Biaxial strain in the (001) plane as a control on the density of ZrTiSn2S8 (P2/m)

The aim is to find the biaxial strain in the (001) plane at which ZrTiSn2S8 (P2/m) attains a density of 4.06 g/cm³, to within 0.01 g/cm³. Calculations with PBE+D3(BJ) in VASP 6.6.1 provide the answer. We restrict the runs to -0.8, 0, +0.8 and +1.6 %, and no intermediate settings are computed.

The first run, at +1.6 %, gives 4.03 g/cm³.

The current result is too low, and stretching a crystal usually lowers its density. The next run therefore uses +0.8 % and yields 4.06 g/cm³. With this result inside the tolerance, the search concludes.